Finding a crystal with a set electron affinity among films that contain oxygen

For 9 films that contain oxygen, PBEsol calculations in VASP determine the electron affinity one crystal at a time until one matches 4.70 eV within 0.10 eV. Each candidate already has a band gap from earlier calculations. The table collects these values.

| candidate | crystal structure | film | band gap (eV) |
|---|---|---|---|
| SiGeO4(001) | P-42_1m | 16.8 Å | 1.0 |
| Li3Al2GaO6(100) | C2/m | 4.3 Å | 2.3 |
| AlInO3(11-20) | R3m | 4.9 Å | 1.2 |
| YScO3(11-20) | R3c | 5.5 Å | 3.5 |
| KBrO3(11-20) | R3m | 14.8 Å | 3.9 |
| TaCrO4(100) | Pmn2_1 | 9.1 Å | 0.3 |
| GaHO2(010) | Pnma | 6.0 Å | 2.9 |
| LuYO3(11-20) | P3m1 | 3.6 Å | 2.8 |
| CaSO4(110) | F-43m | 9.0 Å | 4.2 |

The search draws on a trend from earlier results: films that contain oxygen with a larger band gap mostly have a smaller electron affinity.

1. The first candidate is Li3Al2GaO6(100), with an electron affinity of 2.29 eV.
2. That is too low, so the next candidate has a smaller band gap: TaCrO4(100), at 0.3 eV. It gives 4.75 eV.

The result falls within the tolerance of the target, so this crystal is the one sought, found after two runs.